YHSe (P-6m2): choosing the strain along [11-20] under uniaxial stress to reach a target band gap

For YHSe (P-6m2), we search for the strain along [11-20] under uniaxial stress that brings the band gap to 1.303 eV within 0.010 eV. Each run is an LDA calculation in CP2K. For this question the available settings are -2.4, -1.2, 0, +1.2 and +2.4 %. Intermediate values cannot be run.

The search begins at 0 %, with a result of 1.385 eV. The result lies above the target, but a single run says nothing about the direction. A second run at -1.2 % gives 1.460 eV.

A linear estimate from the last two runs puts the target near +1.3 %. We run at +1.2 %, the closest setting available, and get 1.310 eV. The result lies within the tolerance, which completes the search after three runs.